Screening crystals of three elements for a target mean nearest-neighbour distance

The goal is a mean nearest-neighbour distance of 2.472 Å, within 0.040 Å, among 12 crystals of three elements. The candidates are calculated one by one with PBE+D3(BJ) in the unnamed plane-wave code.

We already have the mean atomic mass for all candidates, and it is listed here.

| candidate | mean atomic mass (u) |
|---|---|
| TaMo3S8 (P-6m2) | 60.44 |
| Bi2Te2O (R-3m) | 137.83 |
| Ti3ReS8 (Pmm2) | 48.86 |
| SiGe3C4 (P3m1) | 36.75 |
| Al2BiBr (Cm) | 85.71 |
| ZnCu3O4 (I4mm) | 40.00 |
| W2SeS3 (Cm) | 90.47 |
| Pt4Se7S (Pm) | 113.76 |
| CdHgCl4 (C2/m) | 75.80 |
| LaNdTe6 (Amm2) | 131.09 |
| HfSnS4 (P-3m1) | 70.91 |
| WTeS (P6_3mc) | 114.50 |

For crystals of three elements, earlier results suggest that the mean atomic mass and the mean nearest-neighbour distance mostly rise together, so those with a higher mean atomic mass tend to have a larger mean nearest-neighbour distance. This guides the choice.

For SiGe3C4, the first candidate, the calculation yields 1.846 Å.

Below target. The next choice is W2SeS3, with a higher mean atomic mass of 90.47 u. Its result is 2.427 Å.

Because the result is too low, we choose WTeS next, whose mean atomic mass of 114.50 u is higher. Its value is 2.522 Å.

A linear estimate based on the last two results points to a mean atomic mass of about 101.85 u. Among the candidates still open, Pt4Se7S (113.76 u) is nearest, giving 2.486 Å.

This crystal meets the tolerance, and the search closes after four runs.